# Biaxial strain in the (100) plane and the band gap of Li2FeO3 (Cmc2_1)

The task for Li2FeO3 (Cmc2_1) is to find the biaxial strain in the (100) plane that brings its band gap to 0.748 eV, within 0.007 eV, using LDA+U calculations in GPAW 26.7.0. Before these calculations, all crystal structures had been relaxed with PBEsol. We can run at -1, 0, +1 and +2 %, with nothing in between.

The search starts at 0 %, which gives 0.666 eV. That is too low, and one run does not show which way to move, so a second run goes at +1 %. It gives 0.713 eV. From the last two runs, a linear estimate gives roughly +1.7 %. The closest setting that can be run is +2 %, and it yields 0.753 eV. Close enough to 0.748 eV. Done after three runs.